Effective electron mass screening of crystals that contain potassium

Goal: pick, from 14 crystals that contain potassium, a crystal with an effective electron mass of 0.313 mₑ within 0.040 mₑ. The effective electron mass comes from PBEsol runs in CP2K 2026.2, one candidate at a time. The structures are relaxed with r2SCAN first and then used as they are. The table below lists the minimum direct gap of each candidate from earlier calculations.

| candidate | structure | minimum direct gap (eV) |
|---|---|---|
| KYHf2O6 | Amm2 | 4.449 |
| KPH2SeO3 | Cm | 3.892 |
| RbKNb2O6 | R3m | 2.433 |
| CsKNb2O6 | R3m | 2.815 |
| K3BrO | Pm-3m | 0.827 |
| KLaHfO4 | P4/nmm | 3.642 |
| KAuH2S2 | Pm | 1.296 |
| KHf2AsO6 | Amm2 | 3.652 |
| KScSn2O6 | Amm2 | 1.891 |
| K2WSnO6 | Fm-3m | 2.782 |
| KLaHf2O6 | Amm2 | 3.741 |
| K2TaNbO6 | R3m | 2.128 |
| CsKF2 | P4/mmm | 5.070 |
| KYSn2O6 | Amm2 | 2.006 |

Earlier results show a trend within crystals that contain potassium. A larger minimum direct gap mostly comes with a larger effective electron mass, which points to the next candidate. The search begins with RbKNb2O6. Its effective electron mass comes out at 0.898 mₑ. That is too high, so the next candidate has a smaller minimum direct gap: K3BrO, at 0.827 eV. It gives 0.336 mₑ. K3BrO meets the target with 0.336 mₑ, after two runs.